### Biaxial strain in the (001) plane as a control parameter for the mean nearest-neighbour distance of Al3InAs2P2 (Pm)

The aim here is to find the biaxial strain in the (001) plane at which the mean nearest-neighbour distance of Al3InAs2P2 (Pm) equals 2.4241 Å to within 0.0008 Å. The calculations use GFN1-xTB as implemented in tblite. Calculations are available only at 0, +0.8, +1.6 and +2.4 %.

Beginning at 0 %, the calculation returns 2.4131 Å.

So far the value is too low. It is known that stretching a crystal usually moves its atoms apart. The next run accordingly used +1.6 % and obtained 2.4238 Å. This meets the target 2.4241 Å within the tolerance, and no further run is needed.